Finding the biaxial strain in the (0001) plane that gives NbVCN (P3m1) a chosen volume per atom

Calculations with SCAN in VASP seek the biaxial strain in the (0001) plane at which the volume per atom of NbVCN (P3m1) equals 10.01 Å³, within 0.04 Å³. Runs can be made at -3, -1.5, 0, +1.5 and +3 % only.

The search starts at 0 %. This gives 9.79 Å³. The last result was too low. In general, stretching a crystal usually gives it more volume. This led to +3 % as the next setting, with a result of 10.24 Å³. A straight line through the last two runs reaches the target at about +1.5 %. The nearest available setting is +1.5 %. It gives 10.02 Å³. This is close enough to the target. The search took three runs in all.